This section locates, by LDA calculations in CP2K, the biaxial strain in the (100) plane for which the in-plane stress of ZrTiO4 (Cmmm) equals -5.067 GPa within 0.900 GPa. Calculations are available only at -1.6, -0.8, +0.8 and +1.6 %.

At +1.6 %, the first calculation yields 8.379 GPa.
The value so far is too high. Since more stretching needs more tensile stress, the next run used -0.8 %, which gave -4.710 GPa.
The result meets the target of -5.067 GPa within the tolerance, ending the search after two runs.